**A target mean nearest-neighbour distance among crystals of three elements**

The task: find one of 10 crystals of three elements whose mean nearest-neighbour distance is 2.4661 Å, within 0.0200 Å. We calculate candidates one by one with PBEsol in VASP 6.6.1. Each candidate comes with a known mean atomic mass, listed below.

```
candidate          mean atomic mass (u)
Ni20Sn3B6 (Fm-3m)                  55.0
Pt4SiGe (P-6m2)                   146.8
Fe2Co3Cu3 (P-4m2)                  59.9
Al3Ga2P5 (C2)                      37.5
FeCu3S4 (P-43m)                    46.8
Mg2BrCl3 (P-6m2)                   39.1
AlAs2N3 (R3)                       36.5
TaMoC2 (Pmm2)                      75.2
Ba4SeO3 (Pm-3m)                    84.5
LiInF4 (Pbcn)                      33.0
```

Earlier data on crystals of three elements show a trend. Those with a higher mean atomic mass mostly also have a larger mean nearest-neighbour distance. We let this trend guide the search.

1. First we calculate Ba4SeO3. We get 2.9320 Å.
2. Above the target. Next comes LiInF4, with a lower mean atomic mass of 33.0 u. It gives 2.0125 Å.
3. The last two results give a linear estimate: a mean atomic mass of about 58.4 u. We take Fe2Co3Cu3, at 59.9 u, as the nearest remaining candidate. It gives 2.4675 Å.

That matches the target of 2.4661 Å, and we stop here after three runs.